### Dependence of the volume per atom of Ba2LaSbO6 (R-3) on biaxial strain in the (0001) plane

Aim: to find the biaxial strain in the (0001) plane at which the volume per atom of Ba2LaSbO6 (R-3) reaches 16.86 Å³, within 0.03 Å³. Method: PBE calculations in the unnamed code. No setting other than -2, -1, 0, +1 and +2 % can be used in the runs.

An initial run at 0 % returns 16.51 Å³.

The current result is too low. It is known that stretching a crystal usually gives it more volume, so the search moves to +2 %, where the value is 16.88 Å³. The result agrees with the target of 16.86 Å³ to within the tolerance, so the search is complete after two runs.